The density of GaInSe2 (P3m1) as the biaxial strain in the (0001) plane is varied

The task is to find the biaxial strain in the (0001) plane at which GaInSe2 (P3m1) has a density of 5.16 g/cm³, to within 0.01 g/cm³, using calculations with r2SCAN+D3(BJ) in VASP. The set of possible settings is fixed: runs can be made at -0.75, 0, +0.75 and +1.5 %, but not at any other value.

As a starting point we take -0.75 %, and the result is 5.32 g/cm³.

Since the value is too high and stretching a crystal usually lowers its density, there is no need to test settings on the other side. The next run, at +0.75 %, produces 5.21 g/cm³.

A straight line through the last two runs reaches the target at about +1.43 %. The nearest available setting is +1.5 %, and it gives 5.16 g/cm³.

This lies within the tolerance of the target, so the search ends here.